Finding the biaxial strain in the (001) plane that gives Y2Sc3InN6 (Cm) a chosen band gap

Using PBE in VASP, we look for the biaxial strain in the (001) plane that brings the band gap of Y2Sc3InN6 (Cm) to 0.366 eV, with a tolerance of 0.010 eV. The available settings are limited to -3.6, -2.4, -1.2 and 0 %.

The first calculation is done at -3.6 %. It comes out at 0.273 eV. The first run already used a setting at one end of the range, and its result came out too low. That leaves only the settings on one side, so the next run uses -1.2 %, which gives 0.456 eV.

From a straight line through the previous two runs, the estimate is about -2.4 %. The next run is at -2.4 %, as near to it as we can get, giving 0.369 eV. That is within the tolerance, so the search ends here.